The question addressed here is which biaxial strain in the (001) plane brings the mean nearest-neighbour distance of Fe9CoPt2 (C2/m) to 2.4612 Å, to within 0.0010 Å, and it is answered by a series of SevenNet-l3i5 calculations with SevenNet. Runs are available at 0, +1.5, +3 and +4.5 % and at no other setting.

The search opens with a run at +1.5 %, which gives 2.4670 Å. Since the value is too high and a single point cannot indicate which way to proceed, a second run at +3 % follows. It gives 2.4608 Å. With 2.4608 Å at +3 %, the target of 2.4612 Å is met, and the search ends after two runs.